The aim is to find which of 13 crystals of three elements has a band gap of 7.5 eV, within 0.3 eV. The band gap is calculated for one candidate at a time with HSE06@PBE in GPAW. All structures had previously been relaxed with r2SCAN. The candidates and their known mean atomic mass are as follows.

```
candidate  structure  mean atomic mass (u)
Si7PbC8         P3m1                    31
SrGa2Se4        Cccm                    78
Zn8Se3S5        P3m1                    58
SiCO4          P-6m2                    17
Nb2Pd3Se8       Pbam                    87
Zr3HfSe8          P1                    90
K2BrCl        P4/mmm                    48
Rb2SnBr6       Fm-3m                    85
Cd4HgTe5        Imm2                   129
Ca2BrN          R-3m                    44
ZrGe2O6         Immm                    37
Ga3AsP2           Cm                    58
AlNO4            I-4                    17
```

The candidates are crystals of three elements. For such crystals of three elements, earlier results link a higher mean atomic mass with a smaller band gap in most cases. The choice relies on this link.

The first calculation, for SrGa2Se4, yields a band gap of 2.7 eV. The result is too low, so the next candidate has a lower mean atomic mass: SiCO4, at 17 u. It gives 7.4 eV. This crystal is the one that was looked for, and the search ends here.